Search over biaxial strain in the (001) plane for a target volume per atom of K3TaNb2O9 (Cmmm)

Goal: a volume per atom of 12.53 Å³ (tolerance 0.03 Å³) for K3TaNb2O9 (Cmmm), by adjusting the biaxial strain in the (001) plane. Method: PBEsol in VASP. The available settings are limited to -0.8, 0, +0.8 and +1.6 %, and I have no runs at any other value.

The first run, at 0 %, gave 12.68 Å³.

At this point the result is too high. I know that stretching a crystal usually gives it more volume, so the next setting to try is -0.8 %. It gave 12.52 Å³.

The result lies within the tolerance of the target, so no further runs are needed.